Tuning the band gap of B2PN (R3m) by biaxial strain in the (0001) plane

I wanted to know at which biaxial strain in the (0001) plane the band gap of B2PN (R3m) reaches 1.24 eV, within 0.03 eV. I answered this with calculations using GFN1-xTB in tblite. My runs can be set up at 0, +1, +2 and +3 % and nowhere else.

At +1 %, the first run gives 1.14 eV. That is too low, and one run does not show which way to go, so I made a second run at +2 %. It gives 0.97 eV. Taking the last two runs and joining them by a straight line gives about +0.4 % for the target. Running 0 %, the closest available, gives 1.30 eV. Neither 0 % nor +1 % gives a result within the tolerance, although 1.24 eV lies between the two, and no setting lies between them. I report 0 % as the closest, at 1.30 eV. A straight line through both results meets 1.24 eV at about +0.4 %.